PET-OMat-S calculations in UPET 0.3.1 are used to find the biaxial strain in the (0001) plane at which the density of TiCoNiSi3 (R3m) equals 5.046 g/cm³ to within 0.010 g/cm³. Runs are available at -2, -1, 0, +1 and +2 % and at no other settings.

The search opens with a run at +2 %, which gives 4.919 g/cm³. The value obtained so far is too low. Since stretching a crystal usually lowers its density, the next run uses 0 %, which gives 5.019 g/cm³. Drawing a straight line through the last two points puts the target near -0.5 %. We run the closest available setting, -1 %, and obtain 5.085 g/cm³. No setting reaches the target of 5.046 g/cm³. It lies between the results for the neighbouring settings -1 % and 0 %, but neither is within the tolerance. The closest is 0 %, with 5.019 g/cm³. A straight line between the two results would reach the target at about -0.4 %.